## Searching crystals that contain lanthanum for a given elastic constant C33

We look among 12 crystals that contain lanthanum for one whose elastic constant C33 is 324 GPa, to within 8 GPa. Each candidate is calculated separately with PET-OMat-S in UPET 0.3.1. From earlier calculations, the volume per atom of each candidate is already known:

| candidate | structure | volume per atom (Å³) |
|---|---|---|
| LaTiGa4 | P6/mmm | 19.62 |
| LaTiPb4 | P6/mmm | 28.97 |
| LaYGe4 | P6/mmm | 22.98 |
| La2CdCu | P4/mmm | 27.40 |
| LaAlFe2O6 | R3 | 11.45 |
| LaYAl4Rh6 | P6/mmm | 17.38 |
| La2AgAuSb4 | P-4m2 | 26.61 |
| LaVN2 | P4/mmm | 14.23 |
| LaInN2 | P4/mmm | 16.35 |
| La2AlCoO6 | P4/mmm | 11.09 |
| LiLaSb2O7 | I-4m2 | 14.16 |
| LaPd2Si3 | P6/mmm | 17.53 |

The choice is guided by earlier results for crystals that contain lanthanum, in which a larger volume per atom mostly meant a lower elastic constant C33. Starting with LaInN2, we get an elastic constant C33 of 189 GPa. The result is below the target, so we move to a smaller volume per atom. La2AlCoO6 has 11.09 Å³ and gives 329 GPa. This is the crystal that was sought, with a value matching 324 GPa.